**Matching a desired elastic constant C12 within a set of crystals of space group R3m that contain arsenic**

Which of 12 crystals of space group R3m that contain arsenic has an elastic constant C12 of 43 GPa, within 1 GPa? We answer this by calculating candidates one by one with PET-MAD-S 1.6+D3(BJ) in UPET. Earlier calculations give the formation energy for every candidate, as listed in the following table.

\begin{tabular}{lr}
\hline
candidate & formation energy (eV/atom) \\
\hline
AlGa3In3As7 & -0.4022 \\
Al3Ga2As5 & -0.5370 \\
AlIn6As7 & -0.3881 \\
AlGaSbAs & -0.3568 \\
Al3Ga4As7 & -0.5098 \\
Al2Ga2InAs5 & -0.4721 \\
ZnInAsSe & -0.5581 \\
AlGa3TlAs5 & -0.3401 \\
Ga5AsP4 & -0.4977 \\
Ga5SbAs4 & -0.3796 \\
Al2AsP & -0.6503 \\
SnPbAsP & -0.0230 \\
\hline
\end{tabular}

Earlier results for crystals of space group R3m that contain arsenic show that those with a higher formation energy mostly have a lower elastic constant C12. This guides the choice of the next candidate.

The first candidate is Al2Ga2InAs5, and its elastic constant C12 comes out as 41 GPa.

That falls short, so a crystal with a lower formation energy is next. For Al3Ga2As5, with a formation energy of -0.5370 eV/atom, we find 42 GPa.

The result agrees with 43 GPa within the tolerance, so this is the crystal that was sought.